For ZnIn2Se4 (I-42m), the question is what share of Se replaced by Te gives a formation energy of -0.440 eV/atom, within 0.010 eV/atom. Runs at different settings were calculated in UPET 0.3.1 with PET-OMat-S. It should be kept in mind that runs are possible only at 0, 25, 50, 75 and 100 %.

At 50 %, the first calculation gives -0.487 eV/atom.
The result lies below the target, but with only one run it is not clear which way to move. A second run at 0 % gives -0.602 eV/atom.
The last two results suggest, using a straight line, that the target lies at about 70 %. The run at 75 %, the nearest available setting, gives -0.436 eV/atom.
This is within the tolerance of the target, so the search ends here.

For reference, the runs described so far are summarised below in the order in which they were done.

| share replaced (%) | formation energy (eV/atom) |
|---|---|
| 50 | -0.487 |
| 0 | -0.602 |
| 75 | -0.436 |